# A target density of states near the Fermi level among crystals of space group R3c that contain oxygen

Among 8 crystals of space group R3c that contain oxygen, we look for one with a density of states near the Fermi level of 0.58 states/eV per atom within 0.01 states/eV per atom. PBEsol calculations in Quantum ESPRESSO handle one candidate after the other.

Earlier calculations supply these values of the volume per atom for the candidates:

```json
[
  {"candidate": "ScTiO3", "volume per atom (Å³)": 10.84},
  {"candidate": "TiInO3", "volume per atom (Å³)": 11.30},
  {"candidate": "TiGaO3", "volume per atom (Å³)": 10.20},
  {"candidate": "RuSbO3", "volume per atom (Å³)": 11.27},
  {"candidate": "RuBiO3", "volume per atom (Å³)": 11.78},
  {"candidate": "BiFeO3", "volume per atom (Å³)": 12.12},
  {"candidate": "VInO3", "volume per atom (Å³)": 11.02},
  {"candidate": "VCrO3", "volume per atom (Å³)": 9.36}
]
```

For crystals of space group R3c that contain oxygen, earlier results link a larger volume per atom to a higher density of states near the Fermi level in most cases, and the choice of the next candidate follows this trend. For ScTiO3, the first candidate, the calculation yields 0.40 states/eV per atom. That is too low, so the next candidate has a larger volume per atom: BiFeO3, at 12.12 Å³. It gives 0.58 states/eV per atom. With this result inside the tolerance, the search is complete.